The question addressed is at which biaxial strain in the (110) plane the mean nearest-neighbour distance of SrTe (rock salt) reaches 3.23 Å, within 0.01 Å. This is answered by LDA calculations in SIESTA. Only the settings -1.2, 0, +1.2 and +2.4 % are available for the runs.

A first run was made at +1.2 %, giving 3.28 Å. The result so far is too high. Given that stretching a crystal usually moves its atoms apart, the appropriate next setting is −1.2 %, and the value obtained with it is 3.23 Å. The result lies within the tolerance of the target, and no further runs are made. In total, two runs were required.